**Matching a required volume per atom within a set of crystals of three elements**

The search is for a crystal among 13 crystals of three elements whose volume per atom is 12.4 Å³ within 0.7 Å³. Calculations with PBE in VASP are done for one candidate at a time. Already known for each candidate is the mean atomic mass, as listed here:

```json
[
  {"candidate": "Mg2TiO4 (spinel)", "mean atomic mass (u)": 23},
  {"candidate": "Nb2CrPt9 (P6_3/mmc)", "mean atomic mass (u)": 166},
  {"candidate": "Hf2CoP2 (P6_3/mmc)", "mean atomic mass (u)": 96},
  {"candidate": "Ta6Mn4Au5 (Pnnm)", "mean atomic mass (u)": 153},
  {"candidate": "Dy2Ga2Fe (C2/m)", "mean atomic mass (u)": 104},
  {"candidate": "Si2GeSn5 (Cm)", "mean atomic mass (u)": 90},
  {"candidate": "Ge6Se5S (C2/m)", "mean atomic mass (u)": 72},
  {"candidate": "HfGeO4 (Cmmm)", "mean atomic mass (u)": 53},
  {"candidate": "Ga8AsP7 (F-43m)", "mean atomic mass (u)": 53},
  {"candidate": "MgTl2As2 (R-3m)", "mean atomic mass (u)": 117},
  {"candidate": "NbCrO4 (I-4m2)", "mean atomic mass (u)": 35},
  {"candidate": "Zr3TaFe8 (R3m)", "mean atomic mass (u)": 75},
  {"candidate": "VBrN (Cmmm)", "mean atomic mass (u)": 48}
]
```

Since earlier results for crystals of three elements show that a larger volume per atom is mostly found together with a higher mean atomic mass, the candidates were chosen accordingly.

For Si2GeSn5, taken as the first candidate, 30.5 Å³ is obtained. The value is too high. A candidate with a lower mean atomic mass, Mg2TiO4 at 23 u, was calculated next and yields 10.8 Å³. The linear estimate based on the last two points gives a mean atomic mass of about 28 u. Among the candidates not yet calculated, NbCrO4 is closest at 35 u. It gives 12.2 Å³. This is therefore the crystal that was being looked for, with the target of 12.4 Å³ met within tolerance.